Number of layers as a control on the minimum direct gap of PtS2 (CdI2 type)

We ask at which number of layers the minimum direct gap of PtS2 (CdI2 type) reaches 1.110 eV, within 0.040 eV, and answer this with calculations using optB88-vdW in CP2K 2026.2. All calculations start from structures that PBE+D3(BJ) had already relaxed. Runs are available at 1, 2, 3 and 4 layers and at no other settings.

A first run at 4 layers returns 1.006 eV.

Because the opening run already sits at the end of the range and falls short of the target, the search can only continue in one direction. The next run uses 3 layers and yields 1.121 eV. This is within the tolerance of the target value, so the search ends.